## Finding a crystal with a chosen degree of spin polarisation near the Fermi level among crystals that contain platinum

This search covers 14 crystals that contain platinum. The target is a degree of spin polarisation near the Fermi level of 97.3 %, within 3.0 %, calculated with revTPSS in VASP for one candidate at a time. Structural relaxation had been carried out earlier with r2SCAN, not with the method of these calculations. Known values of the mean atomic mass for the candidates are as follows.

<table>
<tr><th>candidate</th><th>structure</th><th>mean atomic mass (u)</th></tr>
<tr><td>MnFe2PdPt2</td><td>P4/mmm</td><td>111</td></tr>
<tr><td>CoPtH6</td><td>R-3</td><td>33</td></tr>
<tr><td>MnCoPt6</td><td>P4/mmm</td><td>161</td></tr>
<tr><td>Co2NiPt</td><td>Pmmm</td><td>93</td></tr>
<tr><td>MnPtSn</td><td>P4_2/mmc</td><td>123</td></tr>
<tr><td>Fe3Pd3Pt2</td><td>P-4m2</td><td>110</td></tr>
<tr><td>MnPtGe</td><td>P4_2/mmc</td><td>108</td></tr>
<tr><td>Fe3Co3Pt2</td><td>P-4m2</td><td>92</td></tr>
<tr><td>Fe3Co2Pt</td><td>P-3m1</td><td>80</td></tr>
<tr><td>Fe3Ni3Pt2</td><td>P-4m2</td><td>92</td></tr>
<tr><td>MnFe2CoPt2</td><td>P4/mmm</td><td>103</td></tr>
<tr><td>MnPtAs</td><td>P4_2/mmc</td><td>108</td></tr>
<tr><td>MnPtSb</td><td>P4_2/mmc</td><td>124</td></tr>
<tr><td>Fe2CoNi3Pt2</td><td>Pmmm</td><td>92</td></tr>
</table>

The choice is guided by earlier results for crystals that contain platinum: in these, a higher mean atomic mass mostly accompanies a lower degree of spin polarisation near the Fermi level. For the first candidate, MnPtGe, the degree of spin polarisation near the Fermi level is found to be 6.0 %. Since the result is too low, CoPtH6 is chosen next for its lower mean atomic mass of 33 u. The result is 97.2 %. The crystal therefore meets the requirement, and the search stops after two runs.